A value of the biaxial strain in the (100) plane is sought for which Si3Ge5Sn2 (I-4m2) has a density of 4.57 g/cm³, within 0.01 g/cm³. The density is calculated with PBEsol using VASP. Calculations are available only at the settings -1.5, 0, +1.5 and +3 %.

Starting at 0 %, the calculation yields 4.75 g/cm³.

A value that is too high has been obtained up to this point. Given that stretching a crystal usually lowers its density, the next run is made at +3 %. The result is 4.57 g/cm³. The target of 4.57 g/cm³ is thus reached within the tolerance, and the search ends here.